Matching a wanted formation energy within a set of crystals that contain mercury

The target is a formation energy of −0.3722 eV/atom, within 0.0200 eV/atom, and the candidates are 12 crystals that contain mercury. Calculations with PET-OMAD-S in UPET are run for one of them at a time.

For every candidate we already have the mean atomic mass, and the table gives it.

| candidate | structure | mean atomic mass (u) |
|---|---|---|
| AuHg3 | Cu3Au type | 199.7 |
| NaHg3 | Cu3Au type | 156.2 |
| NaHg | Cmcm | 111.8 |
| ZnHg3Te4 | P-43m | 147.2 |
| Mg2TlHgPt2Si2 | P3m1 | 112.5 |
| Cd2HgSeS2 | Imm2 | 94.8 |
| ZnHg2SeS2 | P1 | 101.6 |
| Zn2Hg4Te3SeS2 | Pm | 121.6 |
| Hg5Te2Se3 | R3m | 149.5 |
| CaHgGeSb2 | P-6m2 | 111.4 |
| Ta2HgMo | Heusler | 164.6 |
| ZnCd2Hg2S5 | Cm | 85.2 |

In earlier results for crystals that contain mercury, the mean atomic mass and the formation energy mostly rise together: a higher mean atomic mass tends to come with a higher formation energy. This informs which candidate we take. First we calculate Cd2HgSeS2 and obtain −0.4687 eV/atom. We are below the target, so we move to a higher mean atomic mass and take NaHg (111.8 u). The result is −0.2454 eV/atom. A straight line through the last two results puts the target at a mean atomic mass of about 102.1 u. Of the remaining candidates, ZnHg2SeS2 comes nearest (101.6 u), and it gives −0.3746 eV/atom. With this crystal the target of −0.3722 eV/atom is met, and the search ends after three runs.